Using LDA in SIESTA 5.4.2, the mean nearest-neighbour distance is calculated for candidates from a set of 10 crystals that contain tin, one after another, until one reaches 1.82 Å within 0.03 Å.

Each candidate's mean atomic mass is known beforehand and appears in the following table.

```json
[
  {"candidate": "InCuAgSn", "structure": "Pmn2_1", "mean atomic mass (u)": 101.2},
  {"candidate": "CoCu2Sn", "structure": "Heusler", "mean atomic mass (u)": 76.2},
  {"candidate": "V2MoSnO8", "structure": "Immm", "mean atomic mass (u)": 37.0},
  {"candidate": "Si3Ge2Sn2C3", "structure": "R3m", "mean atomic mass (u)": 50.3},
  {"candidate": "MoSnSe4", "structure": "P3m1", "mean atomic mass (u)": 88.4},
  {"candidate": "CdSnAsP", "structure": "R3m", "mean atomic mass (u)": 84.3},
  {"candidate": "SnBiSbTe4", "structure": "I-4m2", "mean atomic mass (u)": 137.1},
  {"candidate": "ZnSnP2", "structure": "I-42d", "mean atomic mass (u)": 61.5},
  {"candidate": "SiSn2", "structure": "I4_1/amd", "mean atomic mass (u)": 88.5},
  {"candidate": "Si3SnO8", "structure": "C2/m", "mean atomic mass (u)": 27.6}
]
```

Earlier results for crystals that contain tin indicate that the mean atomic mass and the mean nearest-neighbour distance mostly rise together. Candidates with a higher mean atomic mass are therefore expected to have a larger mean nearest-neighbour distance.

The calculation for CoCu2Sn, the first candidate, gives 2.56 Å. Because the last result is too high, the search moves to a crystal with a lower mean atomic mass, namely V2MoSnO8 (37.0 u). The result is 1.94 Å. A linear estimate from the last two results suggests a mean atomic mass of roughly 29.4 u. The closest remaining candidate is Si3SnO8 (27.6 u), which yields 1.80 Å. That result is within the tolerance, so this is the crystal that was sought.